## Selecting from crystals of space group I-4m2 that contain selenium by band gap

One candidate at a time, calculations with HSE06 in VASP 6.6.1 determine the band gap until one of 8 crystals of space group I-4m2 that contain selenium gives 0.50 eV within 0.08 eV.

Earlier calculations give the volume per atom of each candidate, as the following table lists.

| candidate | volume per atom (Å³) |
|---|---|
| In2CuSbSe2 | 28.1 |
| Be2Cd3Se4S | 23.0 |
| Al2AgAsSe2 | 24.2 |
| Mg4CdSe3S2 | 25.3 |
| In2CuAsSe2 | 25.9 |
| Zn4CdSe3S2 | 22.9 |
| Mg3Hg2Se5 | 27.5 |
| In2CuBiSe2 | 29.0 |

Among crystals of space group I-4m2 that contain selenium, a larger volume per atom mostly goes with a smaller band gap, according to earlier results. The search uses this to choose candidates.

A calculation for Be2Cd3Se4S, the first candidate, gives a band gap of 2.00 eV. The value is too high, so In2CuAsSe2, with a larger volume per atom of 25.9 Å³, comes next and gives 0.54 eV. This crystal is the one the search looks for, so the search stops here.